### A search among crystals of two elements for a prescribed minimum direct gap

Among 9 crystals of two elements, we seek one with a minimum direct gap of 4.59 eV to within 0.20 eV, calculating the minimum direct gap with r2SCAN in GPAW 26.7.0 for one candidate at a time. All structures had been optimised with r2SCAN+rVV10 before the present calculations. The table below lists the previously known mean atomic mass of each candidate.

```
candidate  structure  mean atomic mass (u)
SnO         wurtzite                  67.4
MoF6           Im-3m                  30.0
BN             P-6m2                  12.4
B2O3            R-3c                  13.9
MoCl6          Im-3m                  44.1
MoTe2       P6_3/mmc                 117.0
MoBr6          Im-3m                  82.2
CdI2       CdI2 type                 122.1
PbSe          P6_3mc                 143.1
```

Previous results for crystals of two elements reveal an inverse correlation: those with a higher mean atomic mass mostly exhibit a smaller minimum direct gap. This informs the order of evaluation.

The first candidate, MoCl6, gives a minimum direct gap of 1.64 eV.

With the value too low, a lower mean atomic mass is sought, and BN (12.4 u) is selected. It returns 5.09 eV.

A linear estimate based on the two latest results gives a mean atomic mass of about 17.0 u. The closest remaining crystal, B2O3 (13.9 u), yields 5.80 eV.

The calculation for B2O3 runs against the rule of thumb, moving away from the target, so the mean atomic mass cannot be the only guide. We continue with the remaining candidates. Since the result lies above the target, the next candidate should have a higher mean atomic mass. The choice is MoF6 (30.0 u), giving 4.69 eV.

The result agrees with 4.59 eV within the tolerance, so this crystal is the one sought.